We want to find the shear strain between [0001] and [1-100] at which NaLiNb2O6 (R3) has a band gap of 5.133 eV, give or take 0.004 eV. To do so, we run calculations with HSE06@PBE in GPAW. The crystal structures used here had been relaxed beforehand with a different method, PBE. Only the following settings can be computed: 0, +0.75, +1.5 and +2.25 %.

We begin at +2.25 %, which gives 5.054 eV. The first run already used a setting at one end of the available range, and its result came out too low. That leaves only settings on one side to try, so the next run uses +1.5 %. It gives 5.082 eV.

Drawing a straight line through the two most recent results points to about +0.13 %. We take the closest setting, 0 %, and get 5.135 eV. With this, the target of 5.133 eV is met within the tolerance, and no further runs are needed.